Using the unnamed code with HSE06+D3(BJ)-ATM, we calculate the minimum direct gap of 8 crystals that contain copper one at a time until one comes within 0.1 eV of 2.9 eV. All calculations start from structures that had already been relaxed with PBE.

We already know the mean atomic mass of each candidate, collected in the table below.

```
candidate,mean atomic mass (u)
GaCuSeS (Cc),61
CsCuAuCl3 (Ama2),83
YCuO2 (P6_3/mmc),46
AlCuO2 (P6_3/mmc),31
CuScO2 (P6_3/mmc),35
InCuSe2 (I-42d),84
GaCuO2 (P6_3/mmc),41
Al2CuAuO4 (P-6m2),47
```

Looking at earlier results for crystals that contain copper, a higher mean atomic mass usually comes with a smaller minimum direct gap. The search makes use of this.

Starting with InCuSe2, the calculation gives 0.6 eV. Too low, so a lower mean atomic mass is called for. The next choice is Al2CuAuO4, at 47 u, and it yields 3.0 eV. This crystal fits the target of 2.9 eV, which ends the search.